At which share of Sn replaced by Pt does the lattice parameter c of SnS2 (CdI2 type) reach 5.86 Å, within 0.04 Å? Calculations with rVV10 in the unnamed code answer this. Settings other than 0, 25, 50, 75 and 100 % are not available.

At 75 %, the first result is 5.24 Å.

Too low, with no direction known from one run. A second run at 100 % gives 5.03 Å.

By a straight line through the last two results, the target lies at about 1 %. Run at the nearest setting, 0 %: 5.84 Å.

The result is within the tolerance, so the search stops here, after three runs.

All runs described above, in order of execution:

| share replaced (%) | c (Å) |
|---|---|
| 75 | 5.24 |
| 100 | 5.03 |
| 0 | 5.84 |